The search asks which of 12 crystals of space group C2/m has a maximum zone-centre phonon frequency without LO shift of 670 cm⁻¹, within 20 cm⁻¹. The maximum zone-centre phonon frequency without LO shift is calculated with PET-OMat-S in UPET, one candidate at a time.

The table below shows the bulk modulus of every candidate, as known from earlier calculations.

| candidate | bulk modulus (GPa) |
|---|---|
| Zr5Hf2N7 | 240 |
| AgHgPd2 | 116 |
| CaHfNi4Si4 | 141 |
| Ta5MoC6 | 316 |
| ZrTa4C5 | 291 |
| Na2BiSbTe4 | 27 |
| Ga2Ni3Sn2 | 90 |
| SrScGa8 | 55 |
| ZrNbN2 | 257 |
| Al8PtRh2Ru | 128 |
| Cu2Pd5 | 154 |
| ScInN2 | 177 |

In earlier results for crystals of space group C2/m, a higher maximum zone-centre phonon frequency without LO shift mostly appears together with a higher bulk modulus, and the search used this relation to decide which candidates to calculate.

Calculating Cu2Pd5 first yields a maximum zone-centre phonon frequency without LO shift of 209 cm⁻¹. Being below the target, this calls for a higher bulk modulus. The next candidate is therefore Ta5MoC6, whose bulk modulus of 316 GPa leads to 673 cm⁻¹. At 673 cm⁻¹, the result for Ta5MoC6 is close enough to 670 cm⁻¹, and the search stops after two runs.